The task is to pick out, from 10 crystals of space group P-4m2, one with a density of 4.629 g/cm³ within 0.200 g/cm³. The candidates are calculated singly with PBE in VASP 6.6.1.

The mean atomic mass is already known for every candidate and is listed below.

| candidate | mean atomic mass (u) |
|---|---|
| B2BiAs | 76 |
| RbGaCuN2 | 49 |
| HfTiS4 | 59 |
| Si3Ge | 39 |
| Ni3Ag3Sn2 | 92 |
| SiGe3O8 | 31 |
| Al2BiAs | 84 |
| Ga2BiAs | 106 |
| ZrHf2NbO8 | 56 |
| TiSnS4 | 49 |

We lean on earlier results for crystals of space group P-4m2, in which a higher mean atomic mass mostly goes together with a higher density.

The first candidate is ZrHf2NbO8, and it gives 8.280 g/cm³.

Too high. Going to a lower mean atomic mass, we tried SiGe3O8 (31 u) and got 2.559 g/cm³.

A straight line through the last two results puts the target at a mean atomic mass of about 40 u. Of the candidates left, Si3Ge comes closest, with 39 u, and it gives 3.080 g/cm³.

The result is below the target, so the next pick has a higher mean atomic mass. That is RbGaCuN2, with 49 u, and it gives 4.549 g/cm³.

That matches the target of 4.629 g/cm³, so this crystal is our answer and the search is done.